Target: an electron affinity of 3.190 eV, within 0.100 eV. Candidates: 11 sheets that contain chlorine. Each is calculated in turn with PBEsol in Quantum ESPRESSO 7.5. From earlier calculations, the band gap is known for every candidate:

```
candidate   band gap (eV)
Zr3Cl4F2              1.1
SnCl2                 2.2
YBiCl2O2              3.7
MnCdBr2Cl2            1.8
NiCl2                 0.9
VCrCl6                0.0
In4Br3Cl              2.1
HgCl2                 2.5
NiRuCl6               0.4
LiClO4                6.1
HgGeCl6               2.5
```

Earlier results for sheets that contain chlorine suggest that a larger band gap usually comes with a smaller electron affinity. The search uses this. For VCrCl6, the first candidate, the electron affinity comes out as 5.766 eV. The last result is too high. A larger band gap points to YBiCl2O2 (3.7 eV), which gives 3.218 eV. A match. Search finished after two runs.